**Screening of films that contain oxygen for a target electron affinity**

The task was to find which of 10 films that contain oxygen has an electron affinity of 5.336 eV, within 0.100 eV. The electron affinity was calculated for one candidate at a time with PBE+D3(BJ) in SIESTA. Structural relaxation had been done separately, with PBEsol. Earlier calculations had given the following values of band gap for the candidates.

```
candidate       crystal structure   film  band gap (eV)
SiGeN2O(100)                 P2_1  4.8 Å            2.7
ZnSb2O6(001)             P4_2/mnm  4.7 Å            1.0
Ba2CaB2O6(100)               C2/m  4.2 Å            2.5
GeSnO4(100)                  Cmmm  6.5 Å            1.1
SnO2(0001)                 P3_121  8.3 Å            1.8
Si3GeO8(001)                 Immm  9.1 Å            2.1
CdO(10-10)               wurtzite  6.3 Å            0.7
ZnSnO3(001)                  C2/m  5.9 Å            2.0
MgZnO2(11-20)                 R3m  8.1 Å            2.1
La2S2O(010)                  Pnma  6.1 Å            2.0
```

Previous results for films that contain oxygen had shown that a larger band gap was mostly accompanied by a smaller electron affinity, and the next pick was based on this.

1. The search started with MgZnO2(11-20), which gave 3.128 eV.
2. Since the value fell short of the target, ZnSb2O6(001) was chosen for its smaller band gap of 1.0 eV. The result was 5.861 eV.
3. Drawing a straight line through the last two points gave a band gap of about 1.2 eV. GeSnO4(100), with 1.1 eV, was nearest among those left and yielded 6.873 eV.
4. Against expectation from the band gap, the result for GeSnO4(100) moved away from the target. The search was continued. Since the value exceeded the target, SnO2(0001) was chosen for its larger band gap of 1.8 eV. The result was 5.444 eV.
5. Since the value exceeded the target, ZnSnO3(001) was chosen for its larger band gap of 2.0 eV. The result was 5.337 eV.

This crystal fulfilled the target, 5.336 eV, and the search ended after five runs.